## Determination of the pressure yielding a specified minimum optical phonon frequency for MoB2 (P6/mmm)

For MoB2 (P6/mmm), the pressure that brings the minimum optical phonon frequency to 320.59 cm⁻¹ within 2.00 cm⁻¹ was sought through calculations with PBE in Quantum ESPRESSO. Only the values 0, 5, 10, 15 and 20 GPa can be sampled in the calculations.

The first run, at 20 GPa, gave 327.04 cm⁻¹. With the first run placed at the end of the range and its value found to be too high, the settings on one side were excluded. The calculation at 15 GPa followed and gave 316.92 cm⁻¹. Between 15 GPa and 20 GPa, two neighbouring settings, the target of 320.59 cm⁻¹ is passed, but neither result lies within the tolerance. The nearer one belongs to 15 GPa and amounts to 316.92 cm⁻¹. On a straight line between the two, the target would be reached at about 16.8 GPa.